Reaching a set volume per atom in AlCu (WC type) by adjusting the strain along [1-100] under uniaxial stress

For AlCu (WC type), the strain along [1-100] under uniaxial stress is varied until the volume per atom reaches 13.806 Å³ within 0.007 Å³. Each run is a PBE calculation in VASP. Results are available for -1, 0, +1 and +2 %, and nowhere in between.

The first run, at 0 %, gives 13.763 Å³. It is known that stretching a crystal usually gives it more volume. With the current value too low, the next setting is +1 %, and it gives 13.809 Å³. With the target of 13.806 Å³ met within the tolerance, the search ends. For exactly 13.806 Å³, interpolation between the runs gives a setting of about +0.93 %.